We ask at which pressure the mean nearest-neighbour distance of Ni5AuSn6 (R-3) reaches 2.54 Å, within 0.01 Å. We answer this with HSE06 calculations in the unnamed code. Calculations are available only at 0, 4, 8 and 12 GPa.

We begin with 0 GPa, which gives 2.56 Å.

The current result is too high. It is known that pressure usually brings the atoms closer together. This points to 4 GPa, which yields 2.53 Å.

It matches 2.54 Å within the tolerance. The search ends after two runs.